This page tracks a search for the pressure that brings the density of Ag (R-3m) to 10.528 g/cm³ within 0.030 g/cm³, with each run done in VASP at the r2SCAN level. Runs are only possible at the following settings: 0, 2, 4 and 8 GPa.

Starting from 8 GPa, the result is 11.010 g/cm³. Our current value is too high. Physics points the way here: pressure raises the density. Following that, we moved to 4 GPa and obtained 10.692 g/cm³. Fitting a straight line through the two most recent results gives about 1.9 GPa, and the nearest setting, 2 GPa, yields 10.513 g/cm³. The result is within the tolerance, which completes the search after three runs.